# A search of crystals of space group R3m for a chosen minimum direct gap

This entry searches 13 crystals of space group R3m for one whose minimum direct gap is 3.132 eV to within 0.100 eV. Candidates are calculated one after another with r2SCAN+D3(BJ), using GPAW 26.7.0. All structures were first relaxed with PBEsol, and the properties were then calculated on those geometries. The following table lists the candidates with the mean atomic mass of each, taken as known.

```
candidate  mean atomic mass (u)
CdPbSeS                     108
MgZnTe2                      86
Mg2AsI                       63
SiGeSn2                      85
MgSnSeS                      64
MgZnS2                       38
AlBAsN                       32
MgZnSe2                      62
GeSiC2                       31
GaAlP2                       40
GaInAs2                      84
MgZnO2                       30
MgCdSeS                      62
```

Earlier results for crystals of space group R3m point to a tendency for the minimum direct gap to be smaller when the mean atomic mass is higher, and the search makes use of this. First to be calculated is CdPbSeS, which comes out at 1.278 eV. As the result is too low, the search moves to a lower mean atomic mass and takes MgZnSe2 (62 u), which comes out at 2.262 eV. Since the result lies below the target, the next candidate should have a lower mean atomic mass. The crystal MgZnS2, with 38 u, gives 3.068 eV. The value is close enough to the target of 3.132 eV, so the search ends with this crystal.